Searching crystals of space group P4_32_12 for a target band gap

Which of 8 crystals of space group P4_32_12 has a band gap of 3.82 eV, within 0.20 eV? The band gap is calculated for one candidate at a time with r2SCAN in VASP.

The table below gives the mean nearest-neighbour distance of each candidate, taken from earlier calculations.

```
candidate,mean nearest-neighbour distance (Å)
CO2,1.37
Cu2S,2.27
GeO2,1.76
C,1.57
Na2Zn2O3,2.04
CdP2,2.29
SiO2,1.61
Si,2.36
```

For crystals of space group P4_32_12, earlier results link mean nearest-neighbour distance and band gap. A larger mean nearest-neighbour distance usually comes with a smaller band gap. The next candidate is chosen on this basis.

The first calculation, for CO2, gives 7.36 eV. The result is above the target, so a crystal with a larger mean nearest-neighbour distance comes next. This is Na2Zn2O3, with 2.04 Å. Its result is 1.82 eV. A linear estimate from the last two results gives a mean nearest-neighbour distance of about 1.80 Å. The nearest remaining candidate is GeO2, with 1.76 Å. Its result is 3.94 eV. This is the crystal sought. The search took three runs.